I want the biaxial strain in the (001) plane at which ZnCdHgTe3 (Imm2) has a volume per atom of 32.2 Å³, to within 0.1 Å³. To find it, I run PBEsol calculations in GPAW 26.7.0. Only the following settings can be computed: -3, -1.5, 0, +1.5 and +3 %.

I start at -3 %, which gives 31.2 Å³.

So far the value is too low. From physics, stretching a crystal usually gives it more volume. I therefore continue with 0 %, and the result is 31.9 Å³.

From the last two points, a straight line gives roughly +1.3 %. The closest setting I can use is +1.5 %, and it gives 32.3 Å³.

This satisfies the tolerance, so no further run is needed.